Which of 8 crystals of two elements has a band gap of 6.87 eV, within 0.20 eV? The band gap is calculated with revM06 in VASP 6.6.1, one candidate at a time. From earlier calculations, each candidate has a known mean nearest-neighbour distance:

```
candidate            mean nearest-neighbour distance (Å)
Mg2C (antifluorite)                               2.3288
YN (rock salt)                                    2.4498
HgTe (wurtzite)                                   2.8347
HgS (wurtzite)                                    2.5705
Ga2O3 (R-3c)                                      1.9157
Ca2C (antifluorite)                               2.7271
Al2O3 (R-3c)                                      1.8483
HgSe (wurtzite)                                   2.6736
```

Earlier results for crystals of two elements show that those with a larger mean nearest-neighbour distance mostly have a smaller band gap. This guides the choice.

The first candidate is Mg2C, and its band gap comes out as 2.86 eV. Below target, so the search moves to a smaller mean nearest-neighbour distance: Ga2O3 at 1.9157 Å gives 6.87 eV. That matches the target of 6.87 eV, so this is the crystal the search was looking for. Total: two runs.